## Finding the biaxial strain in the (0001) plane that gives Zn2SiSnO6 (R3) a chosen minimum direct gap

Which biaxial strain in the (0001) plane gives Zn2SiSnO6 (R3) a minimum direct gap of 2.448 eV, within 0.020 eV? To find out, we calculate the minimum direct gap with PBEsol in GPAW 26.7.0 at several settings. We can carry out runs at 0, +0.8, +1.6 and +2.4 % and at no other settings.

The search opens with a run at +2.4 %, which gives 2.100 eV. An extreme setting was used first, and it produced a value below what we want. The search can only go one way from there. The next run, with +0.8 %, gives 2.341 eV. A straight line through the last two runs reaches the target at about +0.09 %. The nearest setting available is 0 %, which gives 2.450 eV. This result lies within the tolerance, which completes the search.